### Matching a set minimum direct gap: survey of crystals that contain germanium

This memo sets out a search among 12 crystals that contain germanium for a minimum direct gap of 4.071 eV within 0.200 eV, calculating one candidate at a time with HSE06@PBE in GPAW. Before these calculations, all structures had been relaxed using PBEsol.

Each candidate's mean atomic mass is known in advance, as shown here.

| candidate | structure | mean atomic mass (u) |
|---|---|---|
| ZnGeO2 | Cmc2_1 | 42.5 |
| WGe2O5 | C2/m | 51.1 |
| SiGeO4 | P321 | 27.5 |
| Si4Ge | C2 | 37.0 |
| Mg4Zr2SiGeN8 | P1 | 30.8 |
| Ge3Sn3N8 | R-3m | 49.0 |
| ZrGePb2N4 | Cm | 79.3 |
| GeSn3O8 | Cmmm | 46.4 |
| Ge3PbTe4 | Cm | 116.9 |
| ZrSiGeN4 | I2_12_12_1 | 35.4 |
| LiAlGeO4 | I-4 | 24.4 |
| Ge3P4 | P31c | 48.8 |

Past results for crystals that contain germanium suggest that a higher mean atomic mass mostly means a smaller minimum direct gap, and this is used to guide the search. The first calculation, for ZrGePb2N4, yields 3.038 eV. The value falls short of the target. We therefore moved to WGe2O5, whose mean atomic mass is lower at 51.1 u, and obtained 4.076 eV. That identifies the crystal sought. The search is complete after two runs.